**Finding the biaxial strain in the (100) plane that gives SiGe2Sn3N8 (Pm) the required density**

We want the biaxial strain in the (100) plane at which SiGe2Sn3N8 (Pm) has a density of 5.31 g/cm³, to within 0.01 g/cm³. The runs below use r2SCAN in VASP. For this question, the choice is limited to -1.5, -0.75, 0, +0.75 and +1.5 %, since those are the only settings at which runs are possible.

The first run, at 0 %, gives 5.40 g/cm³. At this point the result is too high. It is known that stretching a crystal usually lowers its density. Following that, the next run uses +1.5 %, and the value there is 5.31 g/cm³. That meets the target within the tolerance, which ends the search after two runs.